## The pressure at which WSi2 (I4/mmm) reaches a given c-axis Drude plasma energy

At what pressure does the c-axis Drude plasma energy of WSi2 (I4/mmm) come to 3.024 eV, within 0.005 eV? This is answered by calculations with r2SCAN, carried out in the unnamed plane-wave code. The data set contains runs for 0, 2, 4 and 6 GPa, and for no other settings.

At 0 GPa, the first calculation gives 2.950 eV.

The search started at one end of the available settings. That first value is too low, so the remaining candidates all lie on one side, and 4 GPa comes next. Its result is 3.023 eV.

This is within the tolerance, and the search ends after two runs.